# Choosing the biaxial strain in the (100) plane that gives HC4BrN (P-1) a wanted density

This search concerns HC4BrN (P-1) and its density. The target is 2.336 g/cm³, with a tolerance of 0.006 g/cm³. The setting to vary is the biaxial strain in the (100) plane, and the runs use HSE06+D3 in VASP. The available settings are limited to 0, +1.2, +2.4 and +3.6 %.

At +3.6 %, the first run gives 2.288 g/cm³. At this point the value is too low. The relevant fact is that stretching a crystal usually lowers its density. This points to +2.4 % as the next setting. The run gives 2.325 g/cm³.

The direction was right, but the step was too short. We go further, to +1.2 %. This gives 2.354 g/cm³. Settings +1.2 % and +2.4 % sit next to each other in the range. Their results bracket the target of 2.336 g/cm³. Yet both are outside the tolerance. We report +2.4 % as the closest, with 2.325 g/cm³. A linear estimate between them gives about +1.9 %.